### Search for the strain along [1-100] under uniaxial stress that gives Cd8SeS7 (P3m1) a target band gap

At which strain along [1-100] under uniaxial stress does Cd8SeS7 (P3m1) have a band gap of 0.507 eV? A deviation of up to 0.010 eV is accepted. The search uses LDA calculations run in Quantum ESPRESSO. The set of accessible settings is limited to 0, +1.5, +3 and +4.5 %.

The search starts at +4.5 %. The result is 0.431 eV. Step one took the extreme setting. The value came out too low. This leaves settings on a single side. +1.5 % is chosen next. The result is 0.534 eV. The target is enclosed by the runs at +1.5 % and +4.5 %. The next run is placed at +3 %. The result is 0.486 eV. Between +1.5 % and +3 % there is no further setting. Their results enclose the target of 0.507 eV. Each result is outside the tolerance. The nearest is +3 %. It gives 0.486 eV. The target would be reached at about +2.3 % on a straight line.